## Matching a wanted formation energy within crystals of space group R3

This search goes through 8 crystals of space group R3 looking for a formation energy of -1.972 eV/atom, within 0.070 eV/atom. We run r2SCAN in GPAW on one candidate at a time. The mean atomic mass is already known for every candidate and is listed below.

```
candidate    mean atomic mass (u)
TiAl9Ni2Pt3                  66.2
SiGe7                        67.1
Zn2CdO3                      48.5
Zr3Ge3N8                     43.1
Ag6AsPS6                     67.5
La2LuInO6                    66.4
Zn2SiSnO6                    37.4
InCuSn2O6                    51.2
```

Previous calculations on crystals of space group R3 show a pattern: where the mean atomic mass is higher, the formation energy is mostly higher as well. This steers our choice.

The first candidate is TiAl9Ni2Pt3, and it gives -0.668 eV/atom. That is too high, so we moved to a crystal with a lower mean atomic mass: InCuSn2O6, at 51.2 u. It gives -1.549 eV/atom. The straight line through the last two results reaches the target at a mean atomic mass of about 44.0 u, so Zr3Ge3N8, with 43.1 u, is next. It comes out at -0.773 eV/atom. The rule of thumb did not hold for Zr3Ge3N8, whose result is further from the target. Other factors besides the mean atomic mass play a part, so we keep going. To bring the value down to the target, we chose a crystal with a lower mean atomic mass, namely Zn2SiSnO6 at 37.4 u. The result is -1.991 eV/atom. With that, we have found the crystal we wanted, and no further candidates need checking.